This section determines the share of Ge replaced by Si at which MgCo6Ge6 (P6/mmm) has a lattice parameter a of 4.9514 Å, to within 0.0090 Å, using PET-OMat-S calculations in UPET 0.3.1. Only a fixed set of settings could be run, namely 0, 33.3, 66.7, 83.3 and 100 %.

A first run at 33.3 % resulted in 5.0174 Å. The value was too high. Since one run alone does not indicate the direction, a second run followed at 0 %, giving 5.0686 Å. The last two runs, joined by a straight line, point to about 76 %. I therefore calculated at 83.3 % and obtained 4.9177 Å. A straight line through the last two runs reaches the target at about 65 %. The nearest available setting is 66.7 %, and it gave 4.9537 Å. This is within the tolerance, so the search ended there after four runs.